# Setting the surface energy of Ge3C (P-4m2) by adjusting the thickness of a film with (100) faces

We want the thickness of a film with (100) faces at which Ge3C (P-4m2) has a surface energy of 0.65 J/m², give or take 0.01 J/m², and find it with PET-OMat-S in UPET. Any answer must be taken from the settings that can actually be run, which are 5.4, 9.1, 12.7 and 16.3 Å.

The search begins with a run at 5.4 Å, giving 0.80 J/m². The first setting tried sits at the edge of the range, and the result was too high. Only settings on one side are left to try. 12.7 Å comes next and yields 0.65 J/m². The result lies within the tolerance, which ends the search after two runs.